At which biaxial strain in the (0001) plane does the volume per atom of Nb4PC2S (P-6m2) come to 13.626 Å³, within 0.030 Å³? This is determined below with SevenNet-l3i5 in SevenNet 0.13.0. The settings considered here are restricted to -2.4, -1.2, 0, +1.2 and +2.4 %.

A first calculation at 0 % gives 13.938 Å³. It is known that stretching a crystal usually gives it more volume. With the current value too high, the calculation was therefore repeated at -2.4 %, which yielded 13.626 Å³. This lies within the tolerance, and the search was concluded after two runs.